For TiN (rock salt), the strain along [111] under uniaxial stress is sought at which the mean nearest-neighbour distance equals 2.132 Å to within 0.001 Å. The mean nearest-neighbour distance is calculated with SevenNet-l3i5 using SevenNet. It should be recorded that runs were possible at -2, -1, 0, +1 and +2 % and at no other settings.

The series began at 0 %, with a result of 2.125 Å. It is known that stretching a crystal usually moves its atoms apart. As the present value is too low, the search moved to +1 %, which gave 2.128 Å.

The last two results, joined by a straight line, indicate roughly +2.3 %. At +2 %, the closest setting, the result was 2.131 Å. The target is thus met within the tolerance, and the search concludes.